We seek the pressure for which the lattice parameter c of Y2Sc3AlN6 (C2/m) equals 5.58 Å within 0.01 Å. The calculations are done with PBE using the unnamed code. Runs were possible only at the settings 0, 5, 10 and 15 GPa.

We begin at 0 GPa. The result is 5.65 Å. The result so far is too high. It is known that pressure usually shortens the lattice parameters. The next run therefore uses 5 GPa. It gives 5.60 Å. Moving further in the same direction, we run at 10 GPa. It returns 5.55 Å. Neither 5 GPa nor 10 GPa gives a result within the tolerance. Their results lie on opposite sides of the target of 5.58 Å. The closest value is 5.60 Å, from 5 GPa. Linear interpolation between them gives approximately 7.0 GPa.